This section follows a search for the strain along [110] under uniaxial stress at which the uniaxial stress of SrCuSeF (P4/nmm) equals -1.455 GPa within 0.100 GPa, using PET-OMAD-S in UPET. The calculations can only be run at the following settings: -2, -1, +1 and +2 %.

We start at +1 % and obtain 0.612 GPa. As more stretching needs more tensile stress, and the present value is too high, the search moves towards -1 %. With this setting we obtain -0.685 GPa. Drawing a straight line through the last two results, we expect the target near -2.2 %. We run the closest available setting, -2 %, and obtain -1.418 GPa. Since this lies within the tolerance, no further runs are needed. In total the search took three runs.